At which biaxial strain in the (001) plane does the mean nearest-neighbour distance of GaP (zinc blende) come to 2.356 Å, within 0.001 Å? Calculations with PBE, performed in VASP, are used to answer this. Calculations are available only at the following settings: -3, -2, -1 and 0 %.

The starting point is 0 %. The result there is 2.383 Å. At this stage the result is too high. It is known that stretching a crystal usually moves its atoms apart. The search therefore moves to −1 %, where the value is 2.374 Å. Drawing a straight line through the two most recent results gives an estimate of about −3.0 %. At −3 %, the nearest setting available, the value is 2.356 Å. The result agrees with the target of 2.356 Å within the tolerance, so no further runs are needed.